This search asks which of 12 crystals that contain phosphorus reaches a formation energy of −0.34 eV/atom, with a tolerance of 0.04 eV/atom. The calculations use PBE in SIESTA and treat the candidates one by one. We can draw on earlier calculations here, since they give the volume per atom of every candidate. The table that follows summarizes them.

```
candidate    structure  volume per atom (Å³)
InBSbP            Pmm2                  22.4
In4SbAs2P         Pmm2                  30.7
Al3AsPN           P3m1                  18.2
Al3AsP2           P3m1                  22.0
Ti2Pb2P3Cl3      P-6m2                  21.7
Zn3Cd3P4         P-42m                  21.7
Ga4As3P          P-43m                  23.4
Al2GaIn2P5          C2                  23.2
LaPO4             Cmcm                  12.1
Al2GaIn5P8        Fmm2                  24.6
Cd2PCl            P3m1                  29.2
Nb4BPS2          P-3m1                  15.1
```

To choose among the candidates, we rely on earlier results for crystals that contain phosphorus. In those, a larger volume per atom has mostly been accompanied by a higher formation energy.

1. The first candidate is Al3AsP2, and the calculation gives a formation energy of −0.60 eV/atom.
2. To bring the value up toward the target, we pick a crystal with a larger volume per atom, namely Ga4As3P with 23.4 Å³. It yields −0.37 eV/atom.

That is close enough to −0.34 eV/atom, which makes this crystal the one we wanted. We needed two runs to find it.